We look for the biaxial strain in the (0001) plane that gives WSiC2 (P6_3mc) a density of 8.440 g/cm³, within 0.020 g/cm³, using PBE calculations in the unnamed plane-wave code. The available runs cover -3, -2, -1 and 0 % and nothing in between.

The search opens at 0 %, where the result is 8.316 g/cm³. So far the result is too low, and stretching a crystal usually lowers its density. That points the search toward -1 %, where the value becomes 8.445 g/cm³. The value meets the target of 8.440 g/cm³ within the tolerance. The search is complete after two runs. By interpolation between the runs, the setting for exactly 8.440 g/cm³ is roughly -0.96 %.